Sought: a crystal among 12 crystals of space group Cm whose volume per atom is 20.3 Å³, within 0.7 Å³. The volume per atom is obtained with PBE in GPAW, for one candidate at a time.

For all candidates, the mean atomic mass is known beforehand. The values are listed below.

\begin{tabular}{lr}
\hline
candidate & mean atomic mass (u) \\
\hline
Si2Sn2SO7 & 36.47 \\
Hg6Se5S & 135.87 \\
Ag2Bi2Te3S3 & 111.27 \\
ZnBe2Cd4HgSe8 & 85.34 \\
Si3GeSnC3 & 38.95 \\
Mg3ZnSe4 & 56.77 \\
AlIn3Sb2As2 & 95.60 \\
Be2TeSe & 56.15 \\
Si4Ge7Sn & 61.62 \\
Al2GaPN2 & 30.45 \\
NbSi3Ge2C2 & 43.31 \\
Ga3InAs4 & 77.96 \\
\hline
\end{tabular}

In the earlier results for crystals of space group Cm, the volume per atom was mostly larger for crystals whose mean atomic mass is higher. This trend guided the order in which candidates were examined. First, Si2Sn2SO7 is calculated, giving a volume per atom of 13.5 Å³. A crystal with a higher mean atomic mass is required, as the last value is too low. Si4Ge7Sn, whose mean atomic mass is 61.62 u, yields 23.6 Å³. The straight line through the two latest results indicates a mean atomic mass of about 53.40 u. Among those left, Be2TeSe, at 56.15 u, is nearest. It yields 20.0 Å³. The target of 20.3 Å³ is matched within the tolerance by this crystal, and the search was closed after three runs.